At what thickness of a film with (001) faces does the surface energy of Ga2O3 (C2/m) come to 0.674 J/m², within 0.020 J/m²? Calculations with PBE in Quantum ESPRESSO provide the answer. Only a fixed set of settings could be run, namely 5.7, 11.4, 17.1 and 22.9 Å.

At 11.4 Å, the first calculation yielded 0.996 J/m². The value was too high. Since one run alone does not indicate the direction, a second run followed at 22.9 Å, giving 1.018 J/m².

Moving in that direction increased the distance from the target, so the next setting was 5.7 Å, on the other side. It gave 0.661 J/m². This is within the tolerance, so the search ended there after three runs.

All of the calculations discussed above are summarised in the following table in order of execution.

| thickness (Å) | surface energy (J/m²) |
|---|---|
| 11.4 | 0.996 |
| 22.9 | 1.018 |
| 5.7 | 0.661 |